We want to find the biaxial strain in the (001) plane at which the minimum direct gap of ZrHfSi2Ge4O16 (C2/m) reaches 1.884 eV, within 0.008 eV. To answer this, we run PBE calculations in GPAW. The crystal structures were not relaxed with the same method. That step had already been done with PBEsol. Keep in mind that runs are possible at -2.25, -1.5, -0.75 and 0 % and at no other settings.

We begin at −0.75 %, which gives 1.834 eV. The result falls short of the target, and we do not yet know which way to go. So we try 0 %, where the value is 1.785 eV. By a linear estimate through the last two runs, the target lies near −1.52 %. The run at −1.5 %, the nearest available setting, gives 1.889 eV. Since this falls within the tolerance, the search ends after three runs.